The question for this entry: which of 12 crystals of space group P6/mmm has a volume per atom of 22.3 Å³, within 0.6 Å³? We calculate the volume per atom with PBE in VASP, one candidate at a time. For every candidate we already know the mean atomic mass. It is listed below.

| candidate | mean atomic mass (u) |
|---|---|
| YFe3NiC | 54.5 |
| La2NiGe3 | 92.4 |
| BaZrNi10 | 68.0 |
| SmMn6Sn6 | 91.7 |
| Dy3Mn2Co9B4 | 65.1 |
| MgV6Ge6 | 58.9 |
| Tm2Co7B3 | 65.2 |
| NaHg2 | 141.4 |
| YZr2Co13C2 | 59.0 |
| NaMo3O9 | 35.0 |
| ErCr6Ge6 | 70.4 |
| AgPb2 | 174.1 |

Earlier results tell us that for crystals of space group P6/mmm, the volume per atom is mostly larger when the mean atomic mass is higher. That guides the choice here.

We start with AgPb2, which gives 28.1 Å³. The result is above the target. We move to a lower mean atomic mass and pick La2NiGe3 (92.4 u), which gives 22.3 Å³. That is close enough to 22.3 Å³, and this crystal is the one we were after.